## The band gap of ZnSiO3 (Ibam) as a function of share of Zn replaced by Mg: work so far

For ZnSiO3 (Ibam), the task is to tune the share of Zn replaced by Mg until the band gap is 3.88 eV, within 0.04 eV. Each setting is calculated with PBE+D3(BJ) in SIESTA 5.4.2. The crystal structures were relaxed beforehand with PBEsol, a different method from the one used for these values. Only the settings 0, 25, 50, 75 and 100 % are available for runs.

At 0 %, the starting point, the result is 3.66 eV.

The first run already used the setting at the end of the range, and its value came out too low. Only settings on one side remain, so the next run used 25 %, which gave 3.86 eV.

This result is inside the tolerance, so the search is complete.